The objective was a maximum zone-centre phonon frequency without LO shift of 1884 cm⁻¹, within 20 cm⁻¹, from one of 12 crystals that contain iron. Candidates were calculated one after another in GPAW 26.7.0 with PBE. From earlier calculations, the mean nearest-neighbour distance was available for every candidate:

```
candidate              mean nearest-neighbour distance (Å)
LiZnFe2As2 (P4mm)                                    2.426
NbAlFe2 (Heusler)                                    2.563
Fe3Pt (Cu3Au type)                                   2.648
MnFeSe2 (P-3m1)                                      2.523
FeTe (NiAs type)                                     2.612
Fe3Sb (Cu3Au type)                                   2.716
NaFeN (P6_3mc)                                       2.071
TiFeSn (half-Heusler)                                2.614
FeCu2H6 (Fm-3m)                                      1.705
MnFe2Ge (Heusler)                                    2.469
FePt3 (Cu3Au type)                                   2.766
ZnFeCoSi (F-43m)                                     2.505
```

The choice was guided by earlier results for crystals that contain iron, among which a larger mean nearest-neighbour distance mostly went with a lower maximum zone-centre phonon frequency without LO shift. NaFeN was calculated first. Its maximum zone-centre phonon frequency without LO shift came out at 674 cm⁻¹. Since the value fell short of the target, FeCu2H6 was chosen for its smaller mean nearest-neighbour distance of 1.705 Å. The result was 1893 cm⁻¹. This crystal satisfied the criterion, and the search was closed.